The effective hole mass of 11 crystals that contain tin is computed candidate by candidate at the LDA level in GPAW until a value of 1.297 mₑ within 0.040 mₑ is obtained.

Below, the candidates are given with the band gap known from earlier calculations.

| candidate | band gap (eV) |
|---|---|
| SnC (zinc blende) | 0.984 |
| BaSnS2 (P2_1/c) | 1.604 |
| Ba3Sn2As4 (P2_1/c) | 0.596 |
| SnC7 (P-43m) | 1.391 |
| HfSiGeSnO8 (P-1) | 2.290 |
| SnPbO3 (Amm2) | 1.450 |
| Be2SiSnN4 (Aem2) | 2.655 |
| BaSrHfSnO6 (P4mm) | 2.781 |
| SiGeSn2O8 (Cmm2) | 1.793 |
| HfSnO3 (R-3) | 2.039 |
| SiGe2SnO8 (C2/m) | 2.153 |

Among crystals that contain tin, a larger effective hole mass has mostly been found together with a larger band gap in earlier work. The selection is guided accordingly.

1. Calculation of the first candidate, BaSnS2, gives 0.397 mₑ.
2. As the result is too low, BaSrHfSnO6 is calculated next, its band gap of 2.781 eV being larger. It yields 1.280 mₑ.

With this value, the target of 1.297 mₑ is reached, and this crystal was taken as the answer after two runs.